The aim is to find the biaxial strain in the (001) plane at which TaCo6W (P4/mmm) attains a mean nearest-neighbour distance of 2.4763 Å (tolerance 0.0060 Å). Calculations with PBEsol in VASP are used to answer this. Calculations are available only at the following settings: -3.6, -2.4, -1.2 and 0 %.

Starting at -1.2 %, the value obtained is 2.4924 Å. At this stage the result is too high. It is known that stretching a crystal usually moves its atoms apart. The search therefore moves to -3.6 %, where the value is 2.4321 Å. The straight line through the previous two results meets the target at about -1.8 %. Taking the nearest available setting, -2.4 %, the value obtained is 2.4624 Å. The results for the adjacent settings -2.4 % and -1.2 % enclose the target of 2.4763 Å, yet both lie outside the tolerance. The search thus ends without a match. The better of the two is -2.4 %, at 2.4624 Å. Linear interpolation between the results indicates a crossing at about -1.8 %.